Using PBE in VASP, we search for the biaxial strain in the (0001) plane at which the maximum zone-centre phonon frequency without LO shift of Co2PBr (P-6m2) equals 409 cm⁻¹ within 1 cm⁻¹. In this exercise, calculations are limited to -1.5, -1, -0.5 and 0 %.

The calculation at -1 % comes out at 412 cm⁻¹. The result is too high, but a single run cannot tell us which way to move. A second run at 0 % gives 403 cm⁻¹. A linear estimate based on the last two runs points to about -0.67 %. We take the nearest available setting, -0.5 %, which gives 407 cm⁻¹. No setting reaches the target. The neighbouring settings -1 % and -0.5 % give results on either side of 409 cm⁻¹, but neither is within the tolerance. The closest is -0.5 %, with 407 cm⁻¹. A straight line between the two results reaches 409 cm⁻¹ at about -0.70 %.

To keep track, every run mentioned above is listed here in the order in which it was made.

| strain (%) | max. phonon at Γ, no LO shift (cm⁻¹) |
|---|---|
| -1 | 412 |
| 0 | 403 |
| -0.5 | 407 |